Among 13 gold-doped crystals, one is sought whose substitution energy equals 0.68 eV within 0.10 eV. The candidates are calculated one after the other with r2SCAN in the unnamed code.

For each candidate, the distance to the site's neighbours has already been calculated. The values are as follows.

```
candidate,crystal structure,defect,mean distance to neighbours (Å)
MgCN2,P6_3/mmc,"Au-doped, cell of 72 atoms",2.3666
SrCu2O3,Cmmm,"Au-doped, cell of 36 atoms",2.0340
Al4CuPt3,R3,"Au-doped, cell of 32 atoms",2.6553
AlNi,R-3m,"Au-doped, +1.6% biaxial strain in the (0001) plane, cell of 32 atoms",2.7072
ZnCd3Te2S2,Cmm2,"Au-doped, cell of 32 atoms",2.6307
InAg3,Cu3Au type,"Au-doped, cell of 32 atoms",2.9631
Al4NiPtIrRu,Pmmm,"Au-doped, cell of 32 atoms",2.8184
MnNi,CsCl type,"Au-doped, cell of 32 atoms",2.6267
Ni3C,R-3c,"Au-doped, cell of 32 atoms",2.1267
AgPd2Sn,P4/mmm,"Au-doped, cell of 32 atoms",2.8684
Th8Cd3Cu,P422,"Au-doped, cell of 24 atoms",2.8475
Co3NiSi4,R3,"Au-doped, cell of 32 atoms",2.6202
Zn2Sn2SbAs3,C2,"Au-doped, cell of 32 atoms",2.5581
```

Among gold-doped crystals, the substitution energy has in earlier results mostly fallen as the distance to the site's neighbours rises, and the search is guided accordingly.

The first crystal calculated is Au-doped Th8Cd3Cu, with a result of -1.07 eV. Since the value is too low, a candidate with a smaller distance to the site's neighbours is chosen, namely Au-doped Co3NiSi4 (2.6202 Å). The calculation gives 3.12 eV. The last two results suggest, by a linear estimate, a distance to the site's neighbours of about 2.7526 Å. Au-doped AlNi is closest among those left, at 2.7072 Å. It yields 0.22 eV. The last two results, joined by a straight line, point to a distance to the site's neighbours of about 2.6934 Å. The nearest candidate left is Au-doped Al4CuPt3 (2.6553 Å), which gives -0.08 eV. For Au-doped Al4CuPt3, the result moved in the wrong direction, which shows that the distance to the site's neighbours is not the sole guide. The search is continued. To raise the result, the search moves to a smaller distance to the site's neighbours: Au-doped MnNi, with 2.6267 Å, gives 0.71 eV. This crystal therefore satisfies the condition, and the search ends after five runs.